Searching crystals that contain selenium for a wanted density

We looked for a crystal among 9 crystals that contain selenium whose density is 5.076 g/cm³, within 0.070 g/cm³, calculating one candidate at a time using PET-OMAD-S in UPET 0.3.1.

The table below gives the mean atomic mass of each candidate, which is known beforehand.

| candidate | mean atomic mass (u) |
|---|---|
| AlInCdSe4 (I-4) | 81.4 |
| AgAuHgSiSe4 (I-4) | 106.2 |
| Mg6Te3SeS2 (P-62m) | 56.0 |
| BaSe (rock salt) | 108.2 |
| Cd5HgSeS5 (P3m1) | 83.5 |
| CsKNa2Se2 (P-4m2) | 62.7 |
| Cd4As2Se (P-6m2) | 96.9 |
| In2CdSe4 (I-4) | 94.0 |
| GaIn3Se4 (I-42m) | 91.3 |

The choice is guided by earlier results for crystals that contain selenium. In these, crystals with a higher mean atomic mass mostly also have a higher density.

First in line is AgAuHgSiSe4. Its density is 7.049 g/cm³. Above the target, so the search turns to a lower mean atomic mass. For AlInCdSe4, with a mean atomic mass of 81.4 u, the result is 5.108 g/cm³. That settles it. This crystal is the one looked for, after two runs in total.